### Locating a target formation energy within a set of crystals that contain tantalum

Among 11 crystals that contain tantalum, we searched for one with a formation energy of -1.8640 eV/atom, within 0.1000 eV/atom, calculating one candidate at a time with VASP at the r2SCAN level. The mean nearest-neighbour distance of each candidate is known from earlier calculations and is listed in the following table.

| candidate | mean nearest-neighbour distance (Å) |
|---|---|
| TaNiSi2 (Pmn2_1) | 2.41 |
| Sc3TaO7 (C222_1) | 2.02 |
| Lu2TaN3O (Immm) | 2.04 |
| TiTaO4 (Pmmm) | 1.99 |
| Ta5B6 (Cmmm) | 2.09 |
| Ta2N (P-31m) | 2.15 |
| Ta4AlTe4Se4 (F-43m) | 2.56 |
| TaNbN2 (Pmm2) | 2.22 |
| Ti2TaAl6 (C222) | 2.71 |
| Ta2WCN2 (P-6m2) | 2.19 |
| TaNb5C6 (P-62m) | 2.24 |

Since earlier results for crystals that contain tantalum show that a larger mean nearest-neighbour distance mostly goes with a higher formation energy, the candidates are chosen with this in mind.

The search starts with TaNiSi2, which yields a formation energy of -0.3073 eV/atom.

As the result is too high, Lu2TaN3O was taken next because of its smaller mean nearest-neighbour distance, 2.04 Å, and it gives -1.8900 eV/atom.

As this value agrees with -1.8640 eV/atom within the tolerance, this is the crystal sought, and the search ends here.